## Finding the strain along [0001] under uniaxial stress that gives La2SeO2 (P-3m1) a chosen mean nearest-neighbour distance

The aim is to find the strain along [0001] under uniaxial stress at which La2SeO2 (P-3m1) has a mean nearest-neighbour distance of 2.540 Å, within 0.003 Å. The runs were made with PET-OMat-S in UPET. The choice is limited to -2, -1, 0, +1 and +2 %, since these are the only settings at which runs can be made.

The result of the first run, at 0 %, is 2.556 Å. Here the value is too high, and stretching a crystal usually moves its atoms apart. This points to -2 % as the next setting, which yields 2.526 Å. The last two results, joined by a straight line, reach the target at about -1.1 %. A run at -1 %, the nearest setting, gives 2.541 Å. This is within the tolerance of the target, so the search ends after three runs.